# Lattice parameter a among crystals of space group P6/mmm that contain silicon

Which of 11 crystals of space group P6/mmm that contain silicon has a lattice parameter a of 5.4642 Å, within 0.0500 Å? The lattice parameter a is calculated with PBE in GPAW 26.7.0, one candidate at a time. The known mean atomic mass of the candidates is as follows.

\begin{tabular}{lr}
\hline
candidate & mean atomic mass (u) \\
\hline
CaZrIr6Si4 & 116 \\
LaPd2Si3 & 73 \\
FeSi & 42 \\
LaFe3Si2 & 60 \\
LaSi2 & 65 \\
SrSi2 & 48 \\
CaZrRh6Si4 & 72 \\
LaRu3Si2 & 83 \\
Si2Sn & 58 \\
CaZrPd6Si4 & 74 \\
TaFe6Si6 & 53 \\
\hline
\end{tabular}

The choice is guided by earlier results for crystals of space group P6/mmm that contain silicon, in which a higher mean atomic mass mostly coincides with a larger lattice parameter a. A first calculation for LaFe3Si2 gives 5.3184 Å. Below the target, the search moves to a higher mean atomic mass and takes LaSi2 (65 u). This gives 4.1524 Å. Contrary to the rule of thumb, LaSi2 lies further from the target. The mean atomic mass alone does not decide the result, and the search goes on. Being below the target, this calls for a higher mean atomic mass. CaZrIr6Si4, at 116 u, gives 5.5013 Å. This crystal meets the target of 5.4642 Å within the tolerance, and the search stops.